Which of 8 crystals of space group R-3m has a lattice thermal conductivity at 300 K of 135 W/(m K), within 1 W/(m K)? Candidates are calculated one at a time with rev-vdW-DF2 in VASP. The candidates and their known mean atomic masses are listed below.

```
candidate  mean atomic mass (u)
AlS                       29.52
BS                        21.44
CdBr2                     90.74
ZnTe                      96.49
BeTe                      68.31
GaS                       50.89
MgTe                      75.95
InS                       73.44
```

For crystals of space group R-3m, earlier results link the mean atomic mass to the lattice thermal conductivity at 300 K. Those with a higher mean atomic mass mostly have a lower lattice thermal conductivity at 300 K. The search makes use of this trend. The first candidate is CdBr2, with a lattice thermal conductivity at 300 K of 2 W/(m K). The result is below the target. A lower mean atomic mass is chosen next: BS, with 21.44 u, which gives 135 W/(m K). The result agrees with the target of 135 W/(m K) within the tolerance. This crystal is the one looked for.